## Which crystal to pick among crystals that contain tin for a target mean nearest-neighbour distance

Using PET-OMAD-S in UPET, the mean nearest-neighbour distance was calculated for one candidate at a time, to find which of 12 crystals that contain tin reaches 2.46 Å, within 0.04 Å.

Below are the candidates with their mean atomic mass, a property known in advance.

| candidate | structure | mean atomic mass (u) |
|---|---|---|
| SnPb2S3 | Immm | 104.88 |
| CdSn2O3 | C2/m | 66.30 |
| Cu2AuPdSn2 | Cmcm | 111.32 |
| BeSnAs2 | I-42d | 69.39 |
| Sn4SeS7 | R3m | 64.85 |
| Ge3SnO8 | Immm | 38.72 |
| ZrSn3Te8 | R-3m | 122.35 |
| Tl2SnAs2S6 | P-3 | 79.06 |
| Sr2HfSnO6 | P4/mmm | 56.84 |
| BaAl2SnO6 | P4/mmm | 40.60 |
| CuAu3Sn2 | Immm | 148.65 |
| Pt2SnPb7 | Cm | 195.93 |

For crystals that contain tin, previous calculations suggest a simple rule: where the mean atomic mass is higher, the mean nearest-neighbour distance is mostly larger. The next candidate is picked accordingly.

The first candidate is BaAl2SnO6, whose mean nearest-neighbour distance comes out at 2.01 Å.

That is too low, so a crystal with a higher mean atomic mass comes next: SnPb2S3, with a mean atomic mass of 104.88 u. It gives 2.90 Å.

A linear estimate from the last two results points to a mean atomic mass near 73.10 u. The closest remaining candidate is BeSnAs2, at 69.39 u, which yields 2.35 Å.

The last two results, joined by a straight line, suggest a mean atomic mass of about 76.49 u. The nearest candidate still available is Tl2SnAs2S6 at 79.06 u. It gives 2.45 Å.

That settles it: Tl2SnAs2S6 gives 2.45 Å, close enough to 2.46 Å, after four runs.